Among 12 crystals of space group P1, we are looking for one with a transverse speed of sound of 2.3 km/s, within 0.1 km/s. We compute the transverse speed of sound for one crystal after another, using PET-OMat-S in UPET. We start from what earlier calculations tell us about the mean nearest-neighbour distance of each candidate:

```
candidate     mean nearest-neighbour distance (Å)
AlGaIn2SeS5                                  2.47
MgZnCd2Te2S2                                 2.52
HfTiV2O8                                     1.91
Hg4TeSeS2                                    2.64
Ta3Nb3P2N4                                   2.28
Mg3ZnSi4N8                                   1.83
Co2NiPdSi4                                   2.36
Al8Ag3Au4Pt                                  2.61
Co6PtRh4Ir                                   2.55
AlGa3Sb2P6                                   2.43
Ba4SnPb3S8                                   2.84
Nb2PtIrW2Mo2                                 2.59
```

Earlier results for crystals of space group P1 show that those with a larger mean nearest-neighbour distance mostly have a lower transverse speed of sound, and we use this to guide the choice.

1. We begin with Mg3ZnSi4N8. The calculation gives 5.6 km/s.
2. The result exceeds the target, so a larger mean nearest-neighbour distance is needed. Hg4TeSeS2 has 2.64 Å and gives 1.4 km/s.
3. If we draw a straight line through the last two points, the target sits near a mean nearest-neighbour distance of 2.47 Å. The nearest remaining candidate is AlGaIn2SeS5, at 2.47 Å, which gives 2.4 km/s.

This is the crystal we were looking for, so the search ends here.